# The volume per atom of AlF3 (ReO3 type) as a function of strain along [001] under uniaxial stress, and where it meets the target

The question is at which strain along [001] under uniaxial stress the volume per atom of AlF3 (ReO3 type) reaches 12.066 Å³, to within 0.020 Å³. We answer it by calculation with PBEsol in Quantum ESPRESSO. We should keep in mind that runs can only be made at the following settings: -1.5, 0, +1.5 and +3 %.

Starting at 0 %, we find 11.797 Å³. The value so far is too low. Since stretching a crystal usually gives it more volume, the next setting should lie on the side this indicates, and so we take +3 %, which gives 12.077 Å³. This is within the tolerance, and the search is complete after two runs.